We want to find the pressure at which HfTi2TaSi8 (Pm) has a density of 6.324 g/cm³, give or take 0.020 g/cm³. To get there, we run r2SCAN in VASP 6.6.1. We can only run it at 0, 2, 4, 6 and 8 GPa, so those are the settings to pick from.

First try: 2 GPa, which gives 6.420 g/cm³.

We know that pressure raises the density. With the current value too high, the sensible next step is 0 GPa, and that gives 6.330 g/cm³. So we're within the tolerance, and that ends the search.